## Choosing the biaxial strain in the (001) plane that gives Ba2ZrSnO6 (P4/mmm) a target band gap

The task in this exercise is to find the biaxial strain in the (001) plane that brings the band gap of Ba2ZrSnO6 (P4/mmm) to 2.170 eV, to within 0.006 eV, using PBEsol as implemented in VASP. Calculations are available only at the following settings: -0.5, 0, +0.5 and +1 %.

We begin at 0 % and obtain 2.252 eV. One run cannot show whether to increase or decrease the setting, and the value is too high. At -0.5 % we obtain 2.295 eV.

Fitting a straight line to the last two results puts the target at roughly +0.95 %. Running at +1 %, the nearest setting, gives 2.166 eV. That value lies close enough to the target of 2.170 eV, and the search stops after three runs.